**A crystal with a set band gap, sought among crystals that contain oxygen**

Using optB88-vdW in SIESTA, we calculate the band gap of one candidate after another from 11 crystals that contain oxygen until one comes within 0.100 eV of 0.587 eV. The table below lists the formation energy of each candidate, taken from earlier calculations.

```
candidate          formation energy (eV/atom)
Ba2TiPbO6 (P4mm)                        −2.77
Mg5ZnO6 (P31m)                          −2.85
Zr2TiSiO8 (C2/m)                        −3.32
LaScAl2O6 (R32)                         −3.58
NbAlO4 (P-4m2)                          −2.98
H3Se2C4NO (P-1)                         −0.11
Ca2CuO3 (Immm)                          −2.54
TiZnO3 (R3c)                            −2.75
Sc2NiSnO6 (P-6m2)                       −2.50
HfMoO5 (I4mm)                           −2.66
Re2MoO9 (P-3m1)                         −2.00
```

Within crystals that contain oxygen, earlier calculations suggest that a higher formation energy usually comes with a smaller band gap. That tendency guides which candidate is tried next.

1. First, Mg5ZnO6 is calculated, giving 2.928 eV.
2. Since the value exceeds the target, the next candidate should have a higher formation energy. This is Re2MoO9, at −2.00 eV/atom, which yields 0.000 eV.
3. From the last two results, a straight line suggests a formation energy of about −2.17 eV/atom. The remaining candidate closest to this is Sc2NiSnO6 (−2.50 eV/atom), giving 0.000 eV.
4. As the result lies below the target, the next choice is Ba2TiPbO6, with a lower formation energy of −2.77 eV/atom. It gives 0.530 eV.

That matches the target, 0.587 eV, and the search ends here.